Screening crystals that contain gallium by volume per atom

Which of 11 crystals that contain gallium has a volume per atom of 13.158 Å³, within 0.300 Å³? I calculate the volume per atom with PBE in VASP 6.6.1, one candidate at a time. For all candidates, the mean atomic mass is known in advance:

| candidate | structure | mean atomic mass (u) |
|---|---|---|
| Ga6AsN5 | P31m | 46.9 |
| Ti6Ga16Fe7 | I4/mmm | 61.9 |
| YScGa2N4 | R3m | 41.2 |
| ScGaN2 | Cm | 35.7 |
| Ga2Co21B6 | Fm-3m | 49.7 |
| HfGa6Fe6 | Immm | 71.7 |
| Mg4Ga6Ni5 | R3m | 53.9 |
| Ta2Ga2Co5Ge3 | Cmcm | 84.5 |
| Ga4PN3 | P3m1 | 44.0 |
| GaP | Pa-3 | 50.3 |
| Al3GaSe6 | R3 | 62.4 |

Earlier results for crystals that contain gallium show that those with a higher mean atomic mass mostly have a larger volume per atom. I used this to choose among the candidates.

1. I start with Al3GaSe6, whose volume per atom comes out at 21.362 Å³.
2. The result is too high. I move to a lower mean atomic mass and try ScGaN2 (35.7 u), which gives 13.074 Å³.

This crystal meets the target of 13.158 Å³, which ends the search.